Adjustment of pressure to reach a set density for Ti2Ni (Fd-3m)

Calculations with PBEsol in VASP were used to find at which pressure the density of Ti2Ni (Fd-3m) came to 6.118 g/cm³, within 0.010 g/cm³. Calculations could be carried out only at 0, 1.5, 3, 4.5 and 6 GPa.

The run at 0 GPa came first and gave 5.951 g/cm³. 1.5 GPa was tried next and gave 6.008 g/cm³. It had been chosen because the value was too low and because pressure raises the density. A linear estimate from the last two runs gave about 4.4 GPa, and the calculation was therefore made at 4.5 GPa, the nearest setting, yielding 6.119 g/cm³. The target of 6.118 g/cm³ was thereby met within the tolerance, and the search ended after three runs.